Among 11 films with (010) faces, we look for an electron affinity of 2.443 eV, within 0.080 eV. The electron affinity of each candidate is calculated in turn, with PBE+D3 in SIESTA. The structures used here had already been relaxed with another method, PBEsol.

From earlier calculations we already know the band gap of every candidate. These values are collected in the following table.

```
candidate       crystal structure    film  band gap (eV)
SiO2(010)                      Cc   4.4 Å           5.60
Si2GeN4(010)               P2_1/m   7.4 Å           1.02
Li2ZnGeO4(010)               C2/m   5.8 Å           2.83
Ga5InP6(010)                   Cm  17.5 Å           1.03
Na2Ag3Cl5(010)               C2/m   7.9 Å           2.20
MgZn3SeS3(010)                 Cm   9.7 Å           2.90
GaIn2As2P(010)               Imm2   6.2 Å           0.16
Rb2S(010)                    Pnma  10.1 Å           1.95
Al2Ga3As5(010)                 Cm   8.1 Å           1.10
MgGeN2(010)                Pna2_1  10.0 Å           2.23
Ga2InSb2P(010)               Imm2   4.3 Å           0.32
```

We can use what is known about films with (010) faces. In earlier results, those with a larger band gap mostly had a smaller electron affinity, and we choose the next candidate accordingly.

The search starts at Rb2S(010), and the electron affinity we obtain is 0.361 eV.

To bring the result up, we pick a crystal with a smaller band gap, namely GaIn2As2P(010) at 0.16 eV. The calculation gives 4.581 eV.

A linear estimate from the last two results points to a band gap near 1.07 eV. The closest remaining candidate is Al2Ga3As5(010) (1.10 eV), which gives 3.925 eV.

After three runs, the search ends without a match. The results so far, together with the rule that guided the search, place the wanted crystal at a band gap between 1.10 eV and 1.95 eV, but none of the untried candidates falls in that range. The closest result was that of Al2Ga3As5(010), at 3.925 eV.